# Screening of point defects in crystals that contain selenium for change in volume per atom

This memo describes a search among 11 point defects in crystals that contain selenium for one with a change in volume per atom of -1.6 %, within 0.1 %. Candidates are calculated one by one with PBE+D3(BJ) in the unnamed code.

Values of the distance to the site's neighbours from earlier calculations are available for all candidates and are tabulated below.

| candidate | crystal structure | defect | mean distance to neighbours (Å) |
|---|---|---|---|
| Ga2TeSe | P-6m2 | Bi-doped, cell of 32 atoms | 2.740 |
| W2Mo2Te5Se3 | Pm | As-doped, cell of 24 atoms | 2.552 |
| ZrHfSe2S2 | P3m1 | Br-doped, +2.4% biaxial strain in the (0001) plane, cell of 24 atoms | 2.813 |
| ZrTiSe2S2 | P3m1 | 25% As | 2.638 |
| Bi2SeO5 | Aem2 | Zn-doped, cell of 32 atoms | 1.926 |
| GaIn3Se3S | P3m1 | Sb-doped, −3% biaxial strain in the (0001) plane, cell of 32 atoms | 2.789 |
| V2W2SeS7 | Pm | 14.3% Cl | 2.407 |
| TaPt3Se6S2 | Pm | N-doped, cell of 36 atoms | 2.080 |
| Al2Ga2Se3S | P3m1 | Cl-doped, cell of 48 atoms | 2.541 |
| W2SeS3 | C2/m | Bi-doped, cell of 24 atoms | 2.673 |
| WMoTe2Se2 | P3m1 | S-doped, cell of 24 atoms | 2.413 |

The selection relies on a trend seen in earlier results for point defects in crystals that contain selenium: those with a larger distance to the site's neighbours mostly have a larger change in volume per atom. The search begins with Cl-doped Al2Ga2Se3S. Its change in volume per atom is calculated as -0.2 %. To lower the result, the next crystal has a smaller distance to the site's neighbours: V2W2SeS7 with 14.3% Cl, at 2.407 Å. Its calculation gives 0.2 %. The value for V2W2SeS7 with 14.3% Cl departs from the target in the direction opposite to that expected. Factors other than the distance to the site's neighbours are therefore involved. The search is continued. With the result too high, a candidate with a smaller distance to the site's neighbours is selected, namely N-doped TaPt3Se6S2 at 2.080 Å. It yields -0.7 %. The result lies above the target, so Zn-doped Bi2SeO5 is taken next because of its smaller distance to the site's neighbours of 1.926 Å. It gives -1.7 %. This is the crystal that was sought, and the search ends.